Among 11 crystals of three elements, we look for a crystal whose minimum direct gap equals 2.2 eV within 0.1 eV. Each candidate is calculated in turn with WC in FLEUR. Before these calculations, the crystal structures are relaxed with PBEsol. The table collects the mean atomic mass of the candidates, which we know before starting.

```
candidate  structure  mean atomic mass (u)
NaLi2P       Heusler                 16.96
ScAlN2          R-3m                 24.99
Li4NCl          R-3m                 12.87
ScNbO4         P-4m2                 33.64
GaAuO3          C2/c                 62.94
K2PtH4        I4/mmm                 39.62
TaCu3Te4       P-43m                110.25
Ca2PBr          R-3m                 47.76
K2HgO2        I4/mmm                 62.16
Pb3TeSe2       P-3m1                151.19
AlInO3          Imma                 37.96
```

In earlier results for crystals of three elements, the minimum direct gap is mostly smaller where the mean atomic mass is higher. This guides which candidate we examine next.

We start with AlInO3, whose minimum direct gap comes out at 1.9 eV.

To bring the value up, we select NaLi2P, whose mean atomic mass of 16.96 u is lower, and obtain 2.4 eV.

A linear estimate from the last two points suggests a mean atomic mass near 25.36 u. The closest remaining candidate is ScAlN2, at 24.99 u, giving 2.5 eV.

Here ScAlN2 breaks the expected trend, ending further from the target, and mean atomic mass therefore cannot decide alone. The search continues. Since the result is too high, the next candidate has a higher mean atomic mass. For ScNbO4 (33.64 u), we obtain 2.2 eV.

This crystal is the one sought, and the search ends.